We look for the share of Co replaced by Cu at which Co (fcc) has a density of states near the Fermi level of 0.33 states/eV per atom, within 0.04 states/eV per atom. The runs use PBE in FLEUR. Runs can be carried out at 0, 25, 50 and 100 % and at no other setting.

A first calculation at 50 % returns 1.04 states/eV per atom. The value lies above the target. With only one run, the direction is unknown, so 0 % is tried next. It yields 1.13 states/eV per atom.

The value moved away from the target. Turning to the other side, to 100 %, gives 0.33 states/eV per atom. This meets the target 0.33 states/eV per atom within the tolerance. The search ends, having taken three runs.